The question is which of 13 crystals of three elements reaches an effective electron mass of 0.357 mₑ, with a tolerance of 0.040 mₑ. SCAN calculations in VASP test one candidate at a time. The crystal structures were relaxed beforehand with r2SCAN. From earlier calculations, the band gap of every candidate is already known.

```json
[
  {"candidate": "Hf3SnO8 (P-4m2)", "band gap (eV)": 3.24},
  {"candidate": "TaSN (C2/m)", "band gap (eV)": 1.28},
  {"candidate": "HfSnS4 (Imma)", "band gap (eV)": 0.71},
  {"candidate": "Al3BN4 (Cm)", "band gap (eV)": 4.09},
  {"candidate": "AlB5O (C2/m)", "band gap (eV)": 0.89},
  {"candidate": "Y2Si2O7 (C2/m)", "band gap (eV)": 5.36},
  {"candidate": "Mg2SnF6 (P-62m)", "band gap (eV)": 4.43},
  {"candidate": "ScInO3 (R-3c)", "band gap (eV)": 2.48},
  {"candidate": "YSc4N5 (R-3m)", "band gap (eV)": 0.34},
  {"candidate": "Si3Sn9O16 (C222)", "band gap (eV)": 1.47},
  {"candidate": "RbAgSe (half-Heusler)", "band gap (eV)": 0.68},
  {"candidate": "Si3GeO8 (P312)", "band gap (eV)": 5.27},
  {"candidate": "ZrHfO4 (Pc)", "band gap (eV)": 4.42}
]
```

For crystals of three elements, earlier results show that the effective electron mass is mostly larger when the band gap is larger, so the next candidate is chosen with that in mind.

Al3BN4 comes first. Its effective electron mass is 0.492 mₑ.

That is too high, so a crystal with a smaller band gap comes next: Hf3SnO8, with 3.24 eV. It gives 0.462 mₑ.

Too high, so the search moves to a smaller band gap. ScInO3, at 2.48 eV, gives 0.363 mₑ.

Its result matches the target of 0.357 mₑ within the tolerance, and the search stops after three runs.